To find which of 9 crystals that contain rubidium has a band gap within 0.10 eV of 7.74 eV, I calculated the candidates in turn with G0W0@LDA, using ABINIT. I should mention that the geometries were relaxed beforehand with r2SCAN. The table below gives the mean atomic mass of each candidate, known before the search.

| candidate | structure | mean atomic mass (u) |
|---|---|---|
| RbN3 | P4/mmm | 31.9 |
| RbBr | CsCl type | 82.7 |
| Rb2S | antifluorite | 67.7 |
| RbCl | rock salt | 60.5 |
| RbGeI3 | R3m | 107.8 |
| RbBr | rock salt | 82.7 |
| RbI | rock salt | 106.2 |
| Rb2Te | antifluorite | 99.5 |
| Rb2Se | antifluorite | 83.3 |

Among crystals that contain rubidium, a higher mean atomic mass has mostly gone with a smaller band gap in earlier results. I let that steer which candidate to try.

For Rb2Te, my first calculation, I got 3.21 eV.

That was too low. I tried RbCl next, with a mean atomic mass of 60.5 u, which is lower, and found 7.75 eV.

So this is the crystal I was looking for, and I stopped after two runs.